Finding the biaxial strain in the (001) plane at which Cu3Ag3Sn2 (Pm) reaches a chosen volume per atom

The question is at which biaxial strain in the (001) plane the volume per atom of Cu3Ag3Sn2 (Pm) reaches 16.11 Å³, to within 0.01 Å³. We answer it by calculation with PBEsol in VASP 6.6.1. We should keep in mind that runs can only be made at the following settings: 0, +0.8, +1.6 and +2.4 %.

A first run at +0.8 % yields 16.14 Å³.

The value so far is too high. Since stretching a crystal usually gives it more volume, the next setting should lie on the side this indicates, and so we take 0 %, which gives 16.11 Å³. This result is within the tolerance, so the search is finished.